## Picking a crystal by its minimum direct gap from crystals of space group R3m

Which of 11 crystals of space group R3m has a minimum direct gap of 1.8 eV, within 0.1 eV? The minimum direct gap is calculated with r2SCAN+D3(BJ) in VASP, one candidate at a time.

Earlier calculations give the following mean nearest-neighbour distances for the candidates.

```
candidate,mean nearest-neighbour distance (Å)
SiC,1.8779
HgPbSe2,2.7073
MoS2,2.4004
Mg2PI,2.5299
Mg2PCl,2.4446
Mg2PBr,2.4758
AlIn3P4,2.4681
ZrSeS,2.6228
AgGaS2,2.4215
MgZnBrN,2.2766
KNO3,1.5614
```

Earlier results for crystals of space group R3m show that those with a larger mean nearest-neighbour distance mostly have a smaller minimum direct gap. This guides the choice of candidates.

The first candidate is Mg2PBr, with a minimum direct gap of 0.8 eV.

The value falls short of the target, so the next candidate has a smaller mean nearest-neighbour distance. MoS2, at 2.4004 Å, gives 1.8 eV.

This crystal is the one sought, and the search ends here.